Calculations with MACE-MPA-0+D3(BJ) in MACE 0.3.16 are used to find the share of Ga replaced by Sc at which the lattice parameter a of ZnGa2O4 (spinel) comes to 8.7543 Å, allowing a deviation of 0.0200 Å. It should be understood that results can be obtained solely at 0, 25, 50, 75 and 100 %.

A first calculation at 50 % yields 8.6023 Å. Being too low, this value calls for a second run, since the direction of change cannot be inferred from one result. At 75 % the value is 8.6857 Å. On a linear estimate from the preceding two runs, the target should be met near 96 %. The next run is at 100 %, the nearest setting available, and gives 8.7614 Å. It agrees with the target of 8.7543 Å within the tolerance, which concludes the search.